# Locating a given density among crystals of space group R3m

A search was made among 11 crystals of space group R3m for a density of 5.49 g/cm³, within 0.20 g/cm³, with each candidate calculated in turn using PBE in CP2K. The following table gives the mean atomic mass of each candidate, which was known before the search began.

| candidate | mean atomic mass (u) |
|---|---|
| Ti2Si3Sn2C3 | 45.3 |
| NbSiC2 | 36.3 |
| ScGaO3 | 32.5 |
| AlIn3As4 | 83.9 |
| ZrNbCN | 52.5 |
| NaSbSeS | 63.9 |
| CdSnTeS | 97.7 |
| Ta3V8W | 94.5 |
| GeSn2Pb2 | 144.9 |
| ZnAlInO4 | 38.7 |
| TaCrCN | 64.7 |

For crystals of space group R3m, previous results indicated that the mean atomic mass and the density mostly rose together, those with a higher mean atomic mass having a higher density. This informed the selection. The first candidate was ZrNbCN, whose density came out as 7.33 g/cm³. To lower the result, a candidate with a lower mean atomic mass was selected, namely ScGaO3 (32.5 u). It gave 4.51 g/cm³. A linear estimate based on the last two results gave a mean atomic mass of about 39.5 u. The candidate ZnAlInO4, with 38.7 u, was closest and resulted in 5.49 g/cm³. The crystal was therefore the one sought, and the search concluded.